Among 8 crystals that contain bromine, a crystal with an effective hole mass of 1.00 mₑ, to within 0.03 mₑ, was sought. Candidates were calculated one after another with r2SCAN, using GPAW.

The table below gives the minimum direct gap of every candidate, as known from previous calculations.

```
candidate,minimum direct gap (eV)
KAgBr2 (P-3m1),2.948
K2IBr (P4/mmm),4.731
AuBr (I4_1/amd),2.284
NaBr (CsCl type),4.383
CsPbBrCl2 (P4/mmm),2.052
NaBrO3 (R3m),3.784
CsSnI2Br (Pmmm),1.897
TiZnBr6 (R-3),1.540
```

Earlier work on crystals that contain bromine had shown a general tendency for a larger minimum direct gap to accompany a larger effective hole mass, and the search followed this tendency.

Starting with K2IBr, the calculation gave 1.16 mₑ.

Being too high, the result led to the choice of NaBr, a crystal with a smaller minimum direct gap of 4.383 eV, which yielded 0.99 mₑ.

With this result the search was complete, as the crystal met the target.